This section determines the strain along [001] under uniaxial stress at which the density of PbSe (rock salt) equals 8.58 g/cm³ to within 0.01 g/cm³, using PBEsol calculations in ABINIT 10.8.3. Runs can be performed at -3, -2, -1 and 0 % and at no other settings.

A first calculation at −1 % gives 8.43 g/cm³. The current value is too low. It is known that stretching a crystal usually lowers its density. The search therefore moves to −2 %, which yields 8.50 g/cm³. A linear estimate from the last two runs gives about −3.1 %. Since −3 % is the nearest available setting, it is used next, yielding 8.58 g/cm³. With this result inside the tolerance, the search ends.